We look for the biaxial strain in the (0001) plane at which Zn2SeS (P3m1) has a volume per atom of 21.106 Å³, within 0.070 Å³, and run MACE-MPA-0 calculations in MACE to find it. We can run the calculations only at -4.5, -3, -1.5 and 0 %.

We start at 0 % and get 22.007 Å³. The current value is too high. Physics tells us that stretching a crystal usually gives it more volume. On that basis we pick −1.5 % next and get 21.537 Å³. A straight line through the last two runs reaches the target at about −2.9 %. The nearest available setting is −3 %, which gives 21.075 Å³. With this result inside the tolerance, the search is complete.